At which strain along [1-100] under uniaxial stress does the band gap of BN (P6_3/mmc) come to 5.62 eV, within 0.01 eV? The search answers this with B3PW91 calculations in VASP. The crystal structures had been relaxed with r2SCAN+rVV10 before these calculations. Calculations are available only at 0, +1.2, +2.4 and +3.6 %.

The search starts at 0 %. The result is 5.85 eV. The first run used an extreme setting. Its value was too high. Only settings on one side remain. The next run uses +2.4 %. It gives 5.69 eV. The straight line through the last two points gives +3.5 %. The nearest possible setting is +3.6 %. There the value is 5.62 eV. This value is close enough to the target. The search is complete.

Below, each run appears as one row. The rows follow the order in which the runs were made.

```
strain (%)  band gap (eV)
0                    5.85
2.4                  5.69
3.6                  5.62
```